Crystals of space group Pnma that contain phosphorus: screening for a target formation energy

Which of 11 crystals of space group Pnma that contain phosphorus has a formation energy of −1.104 eV/atom, within 0.070 eV/atom? We calculate the formation energy one candidate at a time with PBE+U in VASP 6.6.1. Earlier calculations give the volume per atom for each candidate, as the table lists.

| candidate | volume per atom (Å³) |
|---|---|
| Eu2NiP3 | 21.35 |
| Gd3InP3 | 24.00 |
| Gd2ZnP3 | 20.93 |
| LiMnPO4 | 11.15 |
| LiEuP | 21.13 |
| NiAgPO4 | 11.36 |
| LiNiPO4 | 10.11 |
| LiCoPO4 | 10.16 |
| Gd2AuAsP2 | 21.68 |
| CsMnPO4 | 18.88 |
| LiFePO4 | 10.75 |

For crystals of space group Pnma that contain phosphorus, earlier results show that the formation energy mostly rises with the volume per atom, with a larger volume per atom giving a higher formation energy. This steers the search.

For LiNiPO4, the first candidate, we get −2.383 eV/atom. To bring the value up, we take CsMnPO4, a crystal with a larger volume per atom of 18.88 Å³. The result is −2.595 eV/atom. For CsMnPO4, the value moves the wrong way despite its volume per atom. So volume per atom is not the only factor, and the search continues. To bring the value up, we take Gd3InP3, a crystal with a larger volume per atom of 24.00 Å³. The result is −1.064 eV/atom. This is the crystal in question, and the search ends after three runs.